**KNbO3 (R3m): minimum optical phonon frequency against shear strain between [11-20] and [1-100]**

For KNbO3 (R3m), the minimum optical phonon frequency should be 163.54 cm⁻¹, within 3.00 cm⁻¹. Which shear strain between [11-20] and [1-100] gives this? r2SCAN+D3(BJ)-ATM calculations in the unnamed plane-wave code are used to find out. The available settings are 0, +1.5, +3 and +4.5 %, and no others.

Start at 0 %. The result is 187.56 cm⁻¹. The first value was too high, and it came from an end setting. Only one direction is open. The next run uses +3 % and gives 165.18 cm⁻¹. This is within the tolerance of the target value. We stop here after two runs.